# Tuning the minimum direct gap of Si2N2O (Cmc2_1) by biaxial strain in the (100) plane

Task: find the biaxial strain in the (100) plane at which Si2N2O (Cmc2_1) has a minimum direct gap of 5.49 eV (tolerance 0.02 eV). Calculations are run with r2SCAN in VASP. Only the settings -1, 0, +1 and +2 % are available for calculation.

Run 1, at 0 %: 5.63 eV. Above target. To learn the direction, +2 % is tried next: 5.37 eV. The linear estimate is about +1.1 %. Nearest setting: +1 %. Result: 5.50 eV. This meets the target of 5.49 eV within the tolerance. No further runs were made.